# Which of the crystals that contain molybdenum has the wanted minimum direct gap

From 11 crystals that contain molybdenum, find one with a minimum direct gap of 1.04 eV, to within 0.04 eV. Candidates are calculated singly with r2SCAN in VASP. The crystal structures were relaxed beforehand with another method, rev-vdW-DF2.

Known in advance is the mean atomic mass of every candidate:

| candidate | structure | mean atomic mass (u) |
|---|---|---|
| W2Mo2Te7Se | Pm | 128 |
| WMoTe2S2 | P3m1 | 100 |
| MoSe2 | P6_3/mmc | 85 |
| Mo2Te3S | Cm | 101 |
| WMo3S8 | P-6m2 | 61 |
| MoO3 | P2_1/m | 36 |
| MoTeS | Pm | 85 |
| Mo2SeS3 | P3m1 | 61 |
| Mo4Te7Se | P3m1 | 113 |
| MoBr2O2 | Cc | 58 |
| WMo3Te6Se2 | P3m1 | 116 |

For crystals that contain molybdenum, earlier results suggest that a higher mean atomic mass mostly comes with a smaller minimum direct gap. The candidates are picked with this in mind.

Candidate one, Mo2SeS3, has a minimum direct gap of 1.37 eV. That is too high, so a crystal with a higher mean atomic mass comes next: MoSe2, with a mean atomic mass of 85 u. It gives 1.52 eV. The result for MoSe2 moved away from the target, against the rule of thumb, so mean atomic mass is not all that counts. The search continues. To bring the value down, Mo2Te3S is taken next, since its mean atomic mass is higher (101 u). The result is 1.04 eV. The search therefore ends here, after three runs, with the crystal that reaches 1.04 eV.